I searched for the pressure at which the lattice parameter c of CuBiF4 (R-3m) comes to 17.1416 Å, with a tolerance of 0.0700 Å, running r2SCAN in VASP. For this I'm restricted to runs at 0, 2.5, 5, 7.5 and 10 GPa.

My first run was at 0 GPa, which gives 17.7813 Å. At this point the value is too high. Since pressure usually shortens the lattice parameters, I moved to 5 GPa, which gave 17.0950 Å. That is within the tolerance, so I stopped there.